Our target is a maximum atomic spin moment of 1.84 μB for CrNiAs2 (P-3m1), within 0.01 μB. We vary the biaxial strain in the (0001) plane and calculate each setting with PBEsol in GPAW. Here the calculation accepts only a few settings, namely -0.5, 0, +0.5 and +1 %.

Our first setting is −0.5 %. It gives 1.71 μB. Our first choice is the setting at one end of the range, and the result is too low. Only one side is left to search. We continue with 0 %, which gives 1.77 μB.

We fit a straight line to the last two runs and read off about +0.58 %. The run at +0.5 %, nearest to that, gives 1.82 μB. We are moving toward the target, but too slowly. A run further on, at +1 %, gives 1.87 μB. No available setting meets the tolerance. The target of 1.84 μB falls between +0.5 % and +1 %, of which +0.5 % comes closer with 1.82 μB. Interpolating linearly between them, we expect the target at roughly +0.70 %.